To find a crystal among 8 crystals that contain germanium with a band gap of 2.68 eV, within 0.06 eV, the candidates were calculated one by one with PBE+D2, using Quantum ESPRESSO. Prior to these calculations, PBE+D3(BJ) had been used to relax the crystal structures. The mean atomic mass of each candidate was already known and is listed in the following table.

| candidate | mean atomic mass (u) |
|---|---|
| GaGeTe (R-3m) | 89.98 |
| GeS2 (P4_2/nmc) | 45.58 |
| CoAg2GeO4 (P-3m1) | 51.41 |
| Ge2Sn2SeS7 (P3m1) | 57.17 |
| GeSe2 (CdI2 type) | 76.86 |
| Ge2CO2 (I-4m2) | 37.85 |
| MoGeAs2F4 (Amm2) | 49.30 |
| MoGeN2F4 (Amm2) | 34.07 |

Earlier results for crystals that contain germanium showed that those with a higher mean atomic mass mostly had a smaller band gap, and this guided the choice of candidates. Starting with GeS2, the band gap was found to be 1.04 eV. As the result lay below the target, MoGeN2F4 was taken next for its lower mean atomic mass of 34.07 u, and it gave 2.66 eV. This was the crystal that had been sought, and the search ended there.